We set out to find which biaxial strain in the (11-20) plane gives Mg2GeSnO6 (R3) a density of 5.09 g/cm³, within 0.01 g/cm³, by calculating with PBE in VASP. Any answer has to come from a short list, since runs are available at -2, -1, 0, +1 and +2 % and nowhere in between.

A first calculation at -1 % comes out at 5.29 g/cm³. At this point the value is too high. It is well established that stretching a crystal usually lowers its density, so 0 % is the sensible next step. It gives 5.22 g/cm³. Drawing a straight line through the two most recent results puts the target near +1.9 %. We run at +2 %, the closest setting on offer, and get 5.09 g/cm³. That is within the tolerance, so the search stops here.